### Surface energy as a selection criterion for films with (11-20) faces

A crystal is sought among 13 films with (11-20) faces whose surface energy lies within 0.070 J/m² of 1.921 J/m². The candidates are calculated in turn with LDA, run in CP2K.

Earlier calculations give the following values of mean nearest-neighbour distance for the candidates.

| candidate | crystal structure | film | mean nearest-neighbour distance (Å) |
|---|---|---|---|
| Y2O3(11-20) | P-3m1 | 5.5 Å | 2.1542 |
| Cd2TeSe(11-20) | R3m | 8.9 Å | 2.6275 |
| AlGaB2N4(11-20) | P3m1 | 7.2 Å | 1.5882 |
| Cd2HgTe2Se(11-20) | P3m1 | 6.7 Å | 2.6785 |
| AlNi(11-20) | R-3m | 8.1 Å | 2.3936 |
| Cd2SeS(11-20) | P3m1 | 6.3 Å | 2.4949 |
| Ga2AsP(11-20) | P3m1 | 5.9 Å | 2.3418 |
| Al3CoCu(11-20) | P3m1 | 8.1 Å | 2.3709 |
| AlN(11-20) | wurtzite | 9.3 Å | 1.8235 |
| SnPbTeS(11-20) | R3m | 8.6 Å | 2.7262 |
| InAgSe2(11-20) | P3m1 | 4.3 Å | 2.5078 |
| Hg2TeS(11-20) | R3m | 6.6 Å | 2.5539 |
| ZnCdTe2(11-20) | P3m1 | 4.4 Å | 2.5914 |

For films with (11-20) faces, earlier results suggest that a larger mean nearest-neighbour distance usually comes with a lower surface energy, so the choice follows that trend.

For SnPbTeS(11-20), chosen first, the result is 0.369 J/m². The value is too low. Moving to a smaller mean nearest-neighbour distance, we calculate Ga2AsP(11-20), whose mean nearest-neighbour distance is 2.3418 Å, and obtain 0.833 J/m². A candidate with a smaller mean nearest-neighbour distance should bring the value up. The next one is AlN(11-20), whose mean nearest-neighbour distance is 1.8235 Å, and it gives 2.599 J/m². A straight line through the last two results puts the target at a mean nearest-neighbour distance of about 2.0225 Å. Of the remaining candidates, Y2O3(11-20) comes nearest (2.1542 Å) and gives 1.882 J/m². Its result lies within the tolerance, so this is the crystal that was looked for.